**Search for the share of O replaced by S that gives ZnPt3O6 (Cmmm) a target mean nearest-neighbour distance**

The question is at which share of O replaced by S the mean nearest-neighbour distance of ZnPt3O6 (Cmmm) reaches 2.3112 Å, within 0.0300 Å. Calculations with SevenNet-0 in SevenNet answer it. Runs are possible only at the following settings: 0, 16.7, 66.7, 83.3 and 100 %.

The first setting is 66.7 %. It yields 2.1922 Å.
This value is too low. One run does not show which way to go. A second run is therefore made at 0 %. It gives 2.0361 Å.
The target lies the other way. The run at 83.3 % gives 2.2488 Å.
The direction was right. The step was too short. A run at 100 % follows and gives 2.3858 Å.
Between 83.3 % and 100 % there is no further setting. Their results enclose the target of 2.3112 Å. Each result is outside the tolerance. The nearest is 83.3 %. It gives 2.2488 Å. The target would be reached at about 91 % on a straight line.